### Searching among crystals of the CdI2 type for a given Fermi velocity

The task is to find, among 12 crystals of the CdI2 type, a crystal whose Fermi velocity is 6.0 ×10⁵ m/s within 0.1 ×10⁵ m/s. Each candidate is calculated in turn with LDA (VWN), using FLEUR MaX-R8.1. All geometries were taken from earlier relaxations with PBE+D3(BJ). The mean atomic mass of each candidate is already known and is given in the table below.

| candidate | mean atomic mass (u) |
|---|---|
| PtTe2 | 150.1 |
| TiSe2 | 68.6 |
| MoS2 | 53.4 |
| HfTe2 | 144.6 |
| IrTe2 | 149.1 |
| GeSe2 | 76.9 |
| CoO2 | 30.3 |
| VTe2 | 102.0 |
| PdS2 | 56.8 |
| TaS2 | 81.7 |
| ZnSe2 | 74.4 |
| ZrTe2 | 115.5 |

For crystals of the CdI2 type, earlier results indicate that the Fermi velocity is mostly higher where the mean atomic mass is higher. We let this steer the search. For the first candidate, CoO2, we obtain a Fermi velocity of 1.5 ×10⁵ m/s. Too low, so a higher mean atomic mass is wanted. We take PtTe2 (150.1 u), which yields 5.9 ×10⁵ m/s. That matches the target of 6.0 ×10⁵ m/s, so this crystal is the one sought.